### Finding the strain along [0001] under uniaxial stress at which TeSeO6 (R-3) reaches the wanted mean nearest-neighbour distance

At what strain along [0001] under uniaxial stress does the mean nearest-neighbour distance of TeSeO6 (R-3) come to 1.8160 Å, within 0.0005 Å? The runs below, done with r2SCAN in the unnamed plane-wave code, answer this. I should say that runs are possible at -1.2, 0, +1.2 and +2.4 % and at nothing in between.

I started at −1.2 %, which gave 1.8100 Å. The value so far is too low. Since stretching a crystal usually moves its atoms apart, the next setting belongs on the side that corrects this, so I tried 0 %, which gives 1.8128 Å. The linear estimate from the two latest runs is about +1.4 %. At +1.2 %, the nearest setting available, the result was 1.8159 Å. That meets the target within the tolerance, so there was no need to go further. In all, the search used three runs.

For reference, this is the full list of runs, in the same order as they were carried out.

| strain (%) | mean nearest-neighbour distance (Å) |
|---|---|
| −1.2 | 1.8100 |
| 0 | 1.8128 |
| 1.2 | 1.8159 |